At which pressure does the bulk modulus of ZrH2 (I4/mmm) come to 160 GPa, within 3 GPa? This is determined from PBEsol calculations carried out in Quantum ESPRESSO. The available runs are restricted to 0, 5, 10 and 15 GPa, and no intermediate settings can be computed.

A first calculation at 15 GPa gives 195 GPa.

The search began at an extreme of the available settings. The value obtained there was too high, which leaves only settings on one side. Of these, 5 GPa is taken next and gives 160 GPa.

The result is within the tolerance, so the search is complete after two runs.